Searching crystals of space group Pm for a crystal with a given formation energy

Among 15 crystals of space group Pm, the search looks for one with a formation energy of -0.237 eV/atom, within 0.050 eV/atom. Each candidate is calculated separately with r2SCAN+D3(BJ) in GPAW. The known mean atomic mass of the candidates is as follows.

```json
[
  {"candidate": "W4Te7Se", "mean atomic mass (u)": 142.29},
  {"candidate": "Hf2Sn2Te4SeS3", "mean atomic mass (u)": 106.66},
  {"candidate": "W2As2IBr", "mean atomic mass (u)": 120.72},
  {"candidate": "Al8Te3Se3S2", "mean atomic mass (u)": 56.23},
  {"candidate": "WMoSe3S", "mean atomic mass (u)": 91.46},
  {"candidate": "TaGaSe2S2", "mean atomic mass (u)": 78.79},
  {"candidate": "BiSb3Te2Se4", "mean atomic mass (u)": 114.53},
  {"candidate": "ZrSeS2", "mean atomic mass (u)": 58.58},
  {"candidate": "TiPt3Se7S", "mean atomic mass (u)": 101.50},
  {"candidate": "TaWSe2S2", "mean atomic mass (u)": 97.81},
  {"candidate": "LuTaSe2S2", "mean atomic mass (u)": 96.33},
  {"candidate": "Hf2Sn2TeSe4S3", "mean atomic mass (u)": 94.51},
  {"candidate": "Al8Se7S", "mean atomic mass (u)": 50.04},
  {"candidate": "ZrSnSe2S2", "mean atomic mass (u)": 72.00},
  {"candidate": "WMo3Se8", "mean atomic mass (u)": 91.95}
]
```

The choice of candidate follows a trend from earlier results for crystals of space group Pm: where the mean atomic mass is higher, the formation energy is mostly higher as well.

The first candidate is TaGaSe2S2, with a formation energy of -0.836 eV/atom.

The result lies below the target. Next is BiSb3Te2Se4, whose mean atomic mass of 114.53 u is higher, and the calculation gives -0.232 eV/atom.

The value meets the target -0.237 eV/atom within the tolerance, so this crystal is the result of the search.